## Locating the wanted longitudinal speed of sound among crystals with the Heusler structure

Which of 11 crystals with the Heusler structure has a longitudinal speed of sound of 3.68 km/s, within 0.10 km/s? Candidates are calculated one at a time with PBEsol in VASP. From earlier calculations, the candidates have the following values of volume per atom:

| candidate | volume per atom (Å³) |
|---|---|
| Al2CoCu | 12.041 |
| TiTaMo2 | 15.841 |
| Ca2LiTl | 27.572 |
| Ca2LiGa | 25.323 |
| Ca2LiIn | 27.729 |
| Y2TlAg | 24.670 |
| LaTlHg2 | 25.603 |
| TaAlRu2 | 14.358 |
| CsNa2Sb | 31.865 |
| ZrInNi2 | 15.123 |
| HfAlCu2 | 14.425 |

Within crystals with the Heusler structure, candidates with a larger volume per atom have mostly shown a lower longitudinal speed of sound in earlier results, which directs the selection.

The first candidate is LaTlHg2, with a longitudinal speed of sound of 2.57 km/s.

Next, with a smaller volume per atom: TiTaMo2 (15.841 Å³), giving 5.04 km/s.

Next, with a larger volume per atom: Y2TlAg (24.670 Å³), giving 3.64 km/s.

This is the crystal being looked for. The search ends after three runs.